For AlN (wurtzite), we search for the strain along [11-20] under uniaxial stress that gives a Poisson's ratio of 0.262 within 0.001, calculating each setting with PBEsol in Quantum ESPRESSO. Keep in mind that calculations are available only at -2.25, -1.5, -0.75 and 0 %, so the answer has to be one of these settings.

We start at 0 % and obtain 0.253.

A value that is too low at an extreme setting leaves only one direction open. Accordingly, -1.5 % was examined next, and it gave 0.259.

Drawing a straight line through the last two results, we expect the target at about -2.25 %. The nearest setting we can use is -2.25 %, and it gives 0.262.

The result lies within the tolerance, and we are done.